# Search among crystals of space group R3c that contain oxygen for a given longitudinal speed of sound

This search covers 8 crystals of space group R3c that contain oxygen. The target longitudinal speed of sound is 5.44 km/s, within 0.10 km/s. Candidates are calculated one after the other with SevenNet-0+D3(BJ) in SevenNet. Earlier calculations give the volume per atom of each candidate. The table lists them.

| candidate | volume per atom (Å³) |
|---|---|
| AlInO3 | 10.326 |
| HfCdO3 | 12.869 |
| LiNbO3 | 10.760 |
| ZrCdO3 | 13.290 |
| NaNbO3 | 12.236 |
| MgTiO3 | 10.290 |
| ScAlO3 | 9.841 |
| CdTiO3 | 11.489 |

The choice uses a trend seen before in crystals of space group R3c that contain oxygen. Crystals of this kind with a larger volume per atom mostly have a lower longitudinal speed of sound.

1. First candidate: LiNbO3. Its longitudinal speed of sound comes out at 6.13 km/s.
2. The result is too high. Next is a crystal with a larger volume per atom: NaNbO3, with 12.236 Å³. It gives 6.18 km/s.
3. The result for NaNbO3 moved away from the target. This goes against the rule of thumb. So the volume per atom is not all that counts. The search goes on. To lower the result, a candidate with a larger volume per atom is selected, namely HfCdO3 (12.869 Å³). It yields 5.49 km/s.

This crystal meets the target. The search is complete.